## Strain along [100] under uniaxial stress required for a target uniaxial stress in ZrHfN2 (P4/mmm)

Calculations with PBEsol in VASP 6.6.1 are used to find the strain along [100] under uniaxial stress at which ZrHfN2 (P4/mmm) has a uniaxial stress of 4.0 GPa, within 0.7 GPa. Runs are possible only at the following settings: -2, -1, +1 and +2 %.

The search is started at -2 %, where -7.5 GPa is obtained. The value obtained so far is too low. Since more stretching needs more tensile stress, -1 % was run next, and -3.6 GPa was obtained. A linear estimate from the last two runs places the target at about +0.9 %. The run is made at +1 %, the nearest available setting, and gives 3.5 GPa. This lies within the tolerance of the target, and the search is stopped here.